# Finding a crystal with a chosen mean nearest-neighbour distance among crystals of three elements

We have 13 crystals of three elements. We want one with a mean nearest-neighbour distance of 2.8570 Å, give or take 0.0500 Å. Each candidate is calculated in turn with r2SCAN in VASP 6.6.1. For each candidate, the mean atomic mass is already known:

```
candidate            mean atomic mass (u)
Sn5PbTe6 (C2/m)                     130.5
Pd2Pt4Ge3 (Amm2)                    134.6
Lu2CdPd2 (P4/mbm)                   135.0
CuSnO2 (P2_1/m)                      53.6
Al2BP3 (I-4m2)                       26.3
ZrTaB2 (P4/mmm)                      73.4
TiNb5N6 (R32)                        49.7
ScBN2 (P3m1)                         20.9
Pb2TeS (Fmmm)                       143.5
Nb4Al3C6 (P6_3/mmc)                  40.4
Cs4Bi3Cl3 (Cm)                      126.5
La2AsN (Imma)                        91.7
Cd2PI (P3m1)                         95.7
```

For crystals of three elements, mean atomic mass and mean nearest-neighbour distance tend to rise together. A higher mean atomic mass mostly means a larger mean nearest-neighbour distance. This trend steers the search. We start with CuSnO2. The result is 1.9764 Å. The result is too low. Lu2CdPd2 has a higher mean atomic mass, namely 135.0 u. It comes out at 2.8425 Å. This is the crystal we were looking for. Its result matches the target, 2.8570 Å.